At what biaxial strain in the (001) plane does the in-plane stress of ZrSi2Ge3N8 (C2) reach -5.96 GPa, within 1.00 GPa? Calculations with PET-OMAD-S in UPET answer this. No setting other than -3, -1.5, +1.5 and +3 % is open for a run.

Starting at +1.5 % gives a value of 4.77 GPa.

The value so far is too high. It is known that more stretching needs more tensile stress. The next setting is therefore -1.5 %. It gives -5.37 GPa. The result meets the target within the tolerance. No further runs are needed.